Runs with LDA in VASP 6.6.1 are made on 14 sheets that contain iodine, one candidate at a time, to find one with an ionisation energy of 6.170 eV to within 0.070 eV.

The band gap of each candidate is known from earlier calculations:

\begin{tabular}{lrr}
\hline
candidate & form & band gap (eV) \\
\hline
Cd2I2BrCl & single layer & 2.33 \\
PbI2 & single layer & 2.37 \\
ZnCd3I8 & single layer & 2.16 \\
MgI2 & single layer & 3.51 \\
NbSI2 & single layer & 0.42 \\
Cd2I3Cl & single layer & 2.10 \\
HgI2 & single layer & 1.88 \\
Mg4I3Br5 & single layer & 3.81 \\
ZrHfP2I2 & single layer & 0.85 \\
NbSeI2 & single layer & 0.56 \\
PbIBr & single layer & 2.23 \\
CuI & 3 layers & 1.75 \\
CdI2 & 2 layers & 2.17 \\
ZrHfAs2I2 & single layer & 0.81 \\
\hline
\end{tabular}

Previous results suggest that, for sheets that contain iodine, the ionisation energy is mostly higher where the band gap is larger. Candidates are picked with this in mind.

1. Starting with ZrHfAs2I2: 4.810 eV.
2. Below target, hence a candidate with a larger band gap: PbI2, with 2.37 eV, giving 6.375 eV.
3. A straight line through the last two results puts the target at a band gap of about 2.17 eV. Of those left, CdI2 (2.17 eV) is nearest, and it gives 6.324 eV.
4. That is too high, so a crystal with a smaller band gap is next: HgI2, whose band gap is 1.88 eV. It gives 6.191 eV.

That is the one. Four runs in all.